At which share of Ti replaced by Ta does the distance to the site's neighbours of TiS2 (sheet) reach 2.4436 Å, within 0.0005 Å? I answer this with r2SCAN calculations in VASP. The available settings are 0, 6.25, 11.11 and 25 %, and I have no runs between them.

The run at 6.25 % comes first and gives 2.4425 Å.

Too low so far. Since a single run does not fix the direction, I run at 0 % as well and get 2.4241 Å.

I turn to the other side with 11.11 %, as the last step went the wrong way. This gives 2.4450 Å.

No setting meets the tolerance. The target of 2.4436 Å lies between the results for 6.25 % and 11.11 %, which are neighbours, but neither is close enough. The closest is 6.25 % with 2.4425 Å, and a straight line between the two results reaches the target at about 8.4 %.

For reference, here are all of these runs in the order in which I carried them out.

```
share replaced (%),mean distance to neighbours (Å)
6.25,2.4425
0,2.4241
11.11,2.4450
```